A search among crystals that contain arsenic for a given mean nearest-neighbour distance

We search 11 crystals that contain arsenic for a mean nearest-neighbour distance of 2.369 Å. The tolerance is 0.010 Å. Candidates are calculated one after the other with PET-OMAD-S in UPET.

The known mean atomic masses of the candidates are as follows.

| candidate | structure | mean atomic mass (u) |
|---|---|---|
| AlB5As3N3 | Cm | 29.0 |
| Al3In3Sb5As | Pm | 92.4 |
| Al3Ga2Sb4As | Imm2 | 78.2 |
| GaInAsP3 | P3m1 | 58.7 |
| Cd2Sn2AsP3 | Fmm2 | 78.8 |
| Al6AsP5 | P3m1 | 32.6 |
| Ga5SbAs2P2 | R3m | 68.2 |
| In6Sb3As2P | P31m | 102.9 |
| SbAsTe2S | Cm | 96.8 |
| Al3InAs4 | I-42m | 61.9 |
| Al2InBi2As | Cm | 110.3 |

The choice follows a trend from earlier results for crystals that contain arsenic: where the mean atomic mass is higher, the mean nearest-neighbour distance is mostly larger.

We start with Al3In3Sb5As. It gives 2.653 Å. Since the value is too high, we try Al3InAs4. Its mean atomic mass of 61.9 u is lower. The result is 2.478 Å. Too high, so a crystal with a lower mean atomic mass is tried: GaInAsP3, at 58.7 u, which gives 2.409 Å. This is too high, so a crystal with a lower mean atomic mass is next: Al6AsP5, with 32.6 u. It gives 2.374 Å. The tolerance is met. The search is complete after four runs.